The objective was a minimum direct gap of 1.482 eV (tolerance 0.007 eV) for HgI (I4/mmm), adjusted through the pressure. Runs were done in VASP with rev-vdW-DF2. Runs were restricted to 0, 0.5, 1 and 2 GPa.

The search started at 0 GPa, which gave 1.568 eV.

The initial setting was at one end of the range, and the result was too high. All remaining candidates lay on one side of it. The next run used 1 GPa and gave 1.478 eV.

That value lay within the tolerance, and the search was closed.